Using GPAW at the PBE+D3(BJ) level, we looked for a crystal among 9 crystals of three elements whose minimum direct gap is 0.93 eV, within 0.10 eV, one calculation at a time.

Previous calculations provide the formation energy for every candidate, listed below.

```
candidate  structure  formation energy (eV/atom)
HfSn2S6          R-3                     -0.8673
Ga2HgTe4         I-4                     -0.2663
CdSbSe3         C2/m                     -0.1789
ScSbI6            R3                     -1.1515
CuAuBr2        P-4m2                     -0.1092
VOF3         P-42_1m                     -2.5545
SbPF10           P-1                     -2.3073
NbAsO4        Pmn2_1                     -1.9120
AsPO4           Pnma                     -1.6946
```

Going by earlier results for crystals of three elements, candidates with a higher formation energy should mostly have a smaller minimum direct gap, so the choice is made on that basis. First up is SbPF10: its minimum direct gap comes out at 4.18 eV. Too high. A higher formation energy should help, so Ga2HgTe4 (-0.2663 eV/atom) comes next, giving 0.81 eV. Too low. A lower formation energy should help, so ScSbI6 (-1.1515 eV/atom) comes next, giving 2.15 eV. The result is above the target, so we moved to HfSn2S6, whose formation energy is higher at -0.8673 eV/atom. It gives 0.95 eV. So this is the one, and the search is complete after four runs.